Finding the biaxial strain in the (001) plane that gives Zr2Ti3N5 (C2/m) a chosen volume per atom

Our goal: tune the biaxial strain in the (001) plane until the volume per atom of Zr2Ti3N5 (C2/m) comes to 10.47 Å³, to within 0.02 Å³. Each run is a PBE calculation done in VASP. The settings we can run are -1.5, -0.75, 0, +0.75 and +1.5 %, and those are the only ones available to us.

At 0 %, our first calculation comes out at 10.68 Å³.

The result is too high. It helps to recall that stretching a crystal usually gives it more volume. Following that, we try -0.75 %, which gives 10.57 Å³.

From the last two runs, a linear estimate says about -1.43 %. We go to -1.5 %, as close as we can get, and the result is 10.46 Å³.

That is within the tolerance of the target, so the search ends here.